### Searching films that contain gold for a target electron affinity

We seek, among 12 films that contain gold, a crystal whose electron affinity equals 4.12 eV to within 0.10 eV. Each candidate is computed in turn with PBE in Quantum ESPRESSO.

Previously calculated values of the band gap for all candidates are collected in the table that follows.

| candidate | crystal structure | film | band gap (eV) |
|---|---|---|---|
| Au2S3(010) | Fdd2 | 10.8 Å | 0.296 |
| InAuSb2(11-20) | R3m | 6.8 Å | 0.208 |
| Cd2AgAuSb2(11-20) | R3m | 4.7 Å | 1.240 |
| K6Au6Ge3Te4Se8(010) | – | 10 Å, Te at the surface | 1.302 |
| InAuTe2(11-20) | R3m | 6.9 Å | 0.414 |
| CsAu(110) | CsCl type | 9.3 Å | 1.435 |
| LaAuO2(11-20) | R-3m | 3.9 Å | 2.930 |
| AlAuO2(11-20) | P6_3/mmc | 7.3 Å | 0.676 |
| InAu2BiSb2(11-20) | R3m | 4.6 Å | 0.502 |
| RbAu(110) | CsCl type | 8.9 Å | 0.925 |
| Au4N3F3(100) | C2 | 9.0 Å | 0.283 |
| K6Au6Ge3Se8S4(010) | – | 10 Å, S at the surface | 1.532 |

For films that contain gold, earlier results show that a larger band gap mostly goes with a smaller electron affinity. This trend guides the choice of the next candidate.

First in line is K6Au6Ge3Se8S4(010), with an electron affinity of 3.59 eV. Since the value is too low, Cd2AgAuSb2(11-20) is tried next, having a smaller band gap of 1.240 eV. It yields 3.60 eV. Next is RbAu(110), whose band gap of 0.925 eV is smaller. Its result is 2.81 eV. The result for RbAu(110) moved away from the target, against the rule of thumb, so band gap is not the only factor. The search continues. A smaller band gap is needed, and InAuSb2(11-20) (0.208 eV) is calculated next, returning 4.03 eV. This crystal is the one sought, and the search ends after four runs.